Using PBE in the unnamed code, we look for the biaxial strain in the plane normal to [001] that gives Pb (fcc) a volume per atom of 31.77 Å³, within 0.03 Å³. We are restricted to the settings -3, -1.5, -0.5, 0, +0.5 and +1 %, since these are the only ones for which calculations can be run.

At 0 %, the starting point, the result is 32.01 Å³. The value so far is too high. Since stretching a crystal usually gives it more volume, the next setting lies on the side that corrects this, and it is -3 %. It gives 31.50 Å³. By a linear estimate from the two latest runs the target lies at about -1.41 %, so the next run is made at -1.5 %, the nearest setting available. It gives 31.77 Å³. With this result inside the tolerance, the search is complete. It took three runs.